The task is to find the biaxial strain in the (001) plane at which the mean nearest-neighbour distance of SiGe (Pmna) reaches 2.370 Å, within 0.002 Å. Tersoff calculations in LAMMPS 22 Jul 2025 provide the answer. The setup permits calculations at -3, -2, -1 and 0 % and at no other settings.

At -3 %, the first run yields 2.355 Å. The current result is too low, and stretching a crystal usually moves its atoms apart. The search therefore tries -2 % next and obtains 2.364 Å. The straight line through the two latest runs hits the target at about -1.3 %. We take -1 %, the nearest setting, and obtain 2.373 Å. No setting meets the tolerance. The target of 2.370 Å lies between the results for the neighbouring settings -2 % and -1 %, but neither result comes close enough. The nearer one is -1 %, with 2.373 Å, and a straight line between the two results reaches the target at about -1.3 %.